**Worked solution: a target electron affinity among films with (110) faces**

Problem: which of 11 films with (110) faces has an electron affinity of 2.743 eV, within 0.100 eV? I calculate the electron affinity with r2SCAN in VASP, one candidate at a time. The structures used here had already been relaxed with PBEsol. Here is the band gap of each candidate as known from earlier calculations.

```
candidate          crystal structure                     film  band gap (eV)
CsTlICl(110)                    P4mm                   17.1 Å          3.113
SnC(110)                 zinc blende          7.1 Å, H-capped          2.452
ZrO2(110)                          –   7 Å, Zr at the surface          3.775
Al5B2N7(110)                       –   11 Å, B at the surface          1.740
NaBr(110)                  rock salt                    4.2 Å          4.687
CdTe(110)                zinc blende                   13.8 Å          1.734
Be5Sn5Sb6As4(110)                  –  11 Å, As at the surface          0.171
MgZnO2(110)                   P4/mmm                   10.6 Å          1.879
CdGeP2(110)                    I-42d                    8.1 Å          1.034
SiC(110)                 zinc blende          4.6 Å, H-capped          3.082
BN(110)                  zinc blende                   19.1 Å          3.140
```

Among films with (110) faces, a larger band gap has mostly gone with a smaller electron affinity in earlier results, and this guides my choice. First I calculate CdTe(110): 3.756 eV. Too high. I move to a larger band gap and choose SiC(110) (3.082 eV), which gives 2.366 eV. A straight line through the last two results puts the target at a band gap of about 2.716 eV. Of the crystals left, SnC(110) comes nearest (2.452 eV), and it gives 2.274 eV. With SnC(110) I went further from the target, contrary to the rule of thumb. The band gap alone does not decide the matter, and I go on. To bring the value up I need a smaller band gap, so I calculate MgZnO2(110) (1.879 eV) and find 2.757 eV. That matches the target of 2.743 eV within the tolerance, so I stop here.